## Screening of crystals that contain aluminium for a target maximum zone-centre phonon frequency without LO shift

Among 11 crystals that contain aluminium, the aim was to find one with a maximum zone-centre phonon frequency without LO shift of 381.19 cm⁻¹, within 10.00 cm⁻¹. Each candidate was calculated separately with PBE in VASP.

From earlier calculations, the volume per atom of every candidate was already known. These values are listed below.

| candidate | volume per atom (Å³) |
|---|---|
| AlInP2 (R3m) | 23.5 |
| Al2GaInO6 (P-6m2) | 11.2 |
| AlSbAs2 (R3m) | 29.7 |
| AlB3Sb2P2 (Amm2) | 17.1 |
| AlAgTe2 (P-3m1) | 25.4 |
| Ti2AlC (P6_3/mmc) | 14.0 |
| Al2SbP (P-4m2) | 25.2 |
| AlGa3Bi2As2 (Cm) | 28.2 |
| YAlIn2N4 (Cm) | 15.1 |
| CrAlNi6 (P4/mmm) | 11.2 |
| Sc3AlGe (Pm-3m) | 25.3 |

Earlier results showed a trend for crystals that contain aluminium: those with a larger volume per atom mostly had a lower maximum zone-centre phonon frequency without LO shift. This guided which candidate was tried.

The first calculation was for AlGa3Bi2As2, and the result was 319.00 cm⁻¹. To bring the value up, a candidate with a smaller volume per atom was needed. The choice was AlAgTe2, at 25.4 Å³, and its result was 263.32 cm⁻¹. The result for AlAgTe2 did not follow the rule of thumb and moved away from the target. Other factors besides the volume per atom must have played a part, and the search went on. Since the result was below the target, I moved to a smaller volume per atom and took AlInP2 (23.5 Å³). This gave 407.85 cm⁻¹. A straight line through the last two results put the target at a volume per atom of about 23.9 Å³. Of the remaining candidates, Al2SbP came closest, with 25.2 Å³, and it gave 371.20 cm⁻¹. This identified the crystal that had been sought, so no more candidates were checked.